For 11 crystals of three elements, a density of 4.6 g/cm³ is sought, within 0.2 g/cm³. One candidate at a time is calculated, using PBE in the unnamed plane-wave code. Known values of mean atomic mass are given for all candidates in the following table.

```
candidate  structure  mean atomic mass (u)
TaWC2           Cmmm                 97.20
K2In2Ag3      P6/mmm                 90.21
GaIn5P6       P4/mmm                 69.14
BiAsS         P4/nmm                105.32
BeAu2S2       P4/mmm                 93.41
GaAlAs2        P-4m2                 61.64
BeCd2S3        I-4m2                 55.00
Zn3BeTe4       I-42m                 89.44
CdHg3Se4       I-42m                128.76
KTaSe2        I4/mmm                 94.50
Ca2Sn2N           Pm                 66.32
```

For crystals of three elements, earlier results indicate that mean atomic mass and density mostly rise together. The candidates are chosen with this in mind.

For BeAu2S2, taken first, a density of 8.4 g/cm³ is found. This is too high. So a crystal with a lower mean atomic mass is taken next: GaAlAs2, with 61.64 u. It gives 4.3 g/cm³. A linear estimate points to a mean atomic mass of about 63.96 u. Among the remaining crystals, Ca2Sn2N is closest (66.32 u). For it, 4.7 g/cm³ is found. The crystal sought has therefore been found.